This search covers 10 crystals of three elements. The target is a minimum direct gap of 1.51 eV, within 0.05 eV, and each candidate gets its own r2SCAN+rVV10 run in VASP. The relaxed structures come from HSE06. We already have the mean atomic mass for each crystal, listed below.

| candidate | structure | mean atomic mass (u) |
|---|---|---|
| Sr3CaO4 | Pm-3m | 46 |
| Ga3PN2 | Cmc2_1 | 45 |
| AgGaS2 | I-42d | 60 |
| Al2AsP | Pmn2_1 | 40 |
| RhSbS | P2_13 | 86 |
| Ga3AsN2 | Cmc2_1 | 52 |
| Sr3PbO4 | Pm-3m | 67 |
| CdSiAs2 | I-42d | 73 |
| GaAgTe2 | I-42d | 108 |
| ZnAl2Te4 | P-42m | 90 |

Earlier results show a trend for crystals of three elements. A higher mean atomic mass usually comes with a smaller minimum direct gap. We choose candidates with this in mind.

The search begins with CdSiAs2. The result is 1.07 eV.

The value is below the target. We move to a lower mean atomic mass and try AgGaS2 (60 u), which gives 1.49 eV.

That matches 1.51 eV. The search ends after two runs.